**Finding the biaxial strain in the (0001) plane that gives AlPO4 (P6_422) the wanted in-plane stress**

Using SevenNet-0 in SevenNet, we look for the biaxial strain in the (0001) plane at which AlPO4 (P6_422) reaches an in-plane stress of 2.190 GPa, allowing 0.200 GPa either way. Only a fixed set of settings is available for runs, namely -2, -1, +1 and +2 %.

We start at -2 % and get -2.189 GPa. Given that more stretching needs more tensile stress, and with the last value too low, the search moves on to -1 %. That run gives -1.079 GPa. A linear estimate based on the last two runs lands at about +1.9 %. The run at the nearest setting, +2 %, gives 2.162 GPa. That lands within the tolerance, so we are done after three runs.

For reference, this is the full list of runs, oldest first:

| strain (%) | in-plane stress (GPa) |
|---|---|
| -2 | -2.189 |
| -1 | -1.079 |
| 2 | 2.162 |